Which of 12 crystals of space group Pm that contain silicon has a volume per atom of 13.02 Å³, to within 0.20 Å³? To answer this, the volume per atom is calculated candidate by candidate with SevenNet-0, using SevenNet. The candidates are listed below together with their mean atomic mass, which is known beforehand.

\begin{tabular}{lr}
\hline
candidate & mean atomic mass (u) \\
\hline
CoPd2PtSi4 & 72.40 \\
NiPdPt2Si2Ge2 & 94.59 \\
Co2NiPtSi4 & 60.50 \\
CoNi2PdSi2Ge2 & 60.52 \\
Ni8Si7Ge & 46.17 \\
Ni2AuPtSi4 & 77.72 \\
Zr3PtSi4 & 72.64 \\
Ti2NiPtSi2Ge2 & 68.87 \\
Ni3PtSi4 & 60.44 \\
SiGeSn2 & 84.53 \\
CoPtIr2Si4 & 93.85 \\
CoPdPt6Si8 & 97.53 \\
\hline
\end{tabular}

Among crystals of space group Pm that contain silicon, a higher mean atomic mass has in earlier results mostly gone together with a larger volume per atom. The search uses this to decide which candidate to try.

For CoPtIr2Si4, with which the search opens, the result is 13.85 Å³. This is too high, so the next candidate should have a lower mean atomic mass. We choose SiGeSn2, whose mean atomic mass is 84.53 u, and obtain 28.77 Å³. For SiGeSn2 the result departs from the target instead of approaching it, so the mean atomic mass cannot be all that matters. The search goes on from here. To bring the value down toward the target, a crystal with a lower mean atomic mass is chosen next: Ni8Si7Ge, at 46.17 u, which gives 12.37 Å³. To raise the value toward the target, a crystal with a higher mean atomic mass is chosen next: Ni3PtSi4, at 60.44 u, which gives 12.99 Å³. The crystal therefore matches the target within the tolerance and is the one the search was looking for.